I looked for a crystal among 9 lead-doped crystals with a substitution energy of 1.36 eV, within 0.05 eV, calculating the substitution energy for one candidate at a time with PBE in GPAW. The table below gives the change in volume per atom of every candidate, taken from earlier calculations.

| candidate | crystal structure | defect | change in volume (%) |
|---|---|---|---|
| LiInSn | half-Heusler | Pb-doped, cell of 24 atoms | 2.233 |
| SiSnC2 | I-42d | Pb-doped, cell of 32 atoms | 0.800 |
| Al3Ag | C2/m | Pb-doped, cell of 36 atoms | 2.559 |
| Li2CdSiGe2 | R3m | Pb-doped, cell of 24 atoms | 5.518 |
| GaInCu2S4 | I-4 | Pb-doped, cell of 32 atoms | 5.602 |
| LiGa2Pd | Heusler | Pb-doped, cell of 32 atoms | 3.034 |
| BiSeI | Pnma | Pb-doped, cell of 24 atoms | 0.592 |
| Ga2Pt | I4/mmm | Pb-doped, −0.8% biaxial strain in the (001) plane, cell of 24 atoms | 2.794 |
| TaNbWP3 | P3m1 | Pb-doped, cell of 24 atoms | 3.647 |

Among lead-doped crystals, a larger change in volume per atom has mostly gone with a higher substitution energy in earlier results, and I chose candidates accordingly.

The first candidate is Pb-doped TaNbWP3, whose substitution energy comes out as 5.67 eV.

Because this is too high, I picked Pb-doped BiSeI next, with a smaller change in volume per atom (0.592 %). The calculation yields 0.61 eV.

A straight line through the last two results puts the target at a change in volume per atom of about 1.045 %. Of the remaining candidates, Pb-doped SiSnC2 comes nearest (0.800 %), and it gives 1.42 eV.

The closest value I obtained was 1.42 eV, for Pb-doped SiSnC2. Taken together with the rule used to guide the search, the results so far place the change in volume per atom of the wanted crystal between 0.592 % and 0.800 %. Because none of the remaining untried candidates lies in that window, the search ends here without a match.